I want to know at which pressure the density of Al4Ga4AsN7 (Pm) reaches 4.77 g/cm³, within 0.01 g/cm³. I answer this with PET-OMat-S calculations in UPET. The available runs cover 0, 1.5, 3 and 4.5 GPa and nothing in between.

The first run, at 0 GPa, gives 4.68 g/cm³. At this point the value was too low, and it is known that pressure raises the density. Following that, I tried 1.5 GPa, which gave 4.73 g/cm³. A linear estimate gives about 2.7 GPa. The nearest available setting is 3 GPa, and there the value is 4.77 g/cm³. This result meets the target within the tolerance, and three runs were enough.